**Picking a crystal by its volume per atom among crystals of three elements**

We search 13 crystals of three elements for a volume per atom of 12.3 Å³, within 0.5 Å³, calculating one candidate after another with PBE in SIESTA. Here is the mean atomic mass of every candidate, which we know beforehand.

```
candidate,structure,mean atomic mass (u)
NbV4C5,I4/mmm,35.67
Ti3VO8,C2/m,26.88
Fe9Ni2Pt,P4/mmm,67.92
InCuSn,P3m1,99.03
ScGaN2,P4/mmm,35.67
HfSiO4,Cmmm,45.10
Li3PO4,I4/mmm,14.47
AuPd5Sn2,Amm2,120.81
Y2CuAu,Heusler,109.58
CaCdGe,P-62m,75.04
HfW2N3,P-3m1,98.03
AlGa2N3,P3m1,34.74
Si6GeC3,R3m,27.72
```

Earlier results for crystals of three elements show that those with a higher mean atomic mass mostly have a larger volume per atom. We use this to choose the next candidate.

Starting with Ti3VO8, we get 10.5 Å³. Too low. We move to a higher mean atomic mass and take NbV4C5, with 35.67 u, which gives 9.6 Å³. The result for NbV4C5 moved away from the target, against the rule of thumb, so mean atomic mass is not all that counts. We continue. Since that is too low, we choose Fe9Ni2Pt, with a higher mean atomic mass of 67.92 u, and obtain 12.2 Å³. This is the crystal we were after, found after three runs.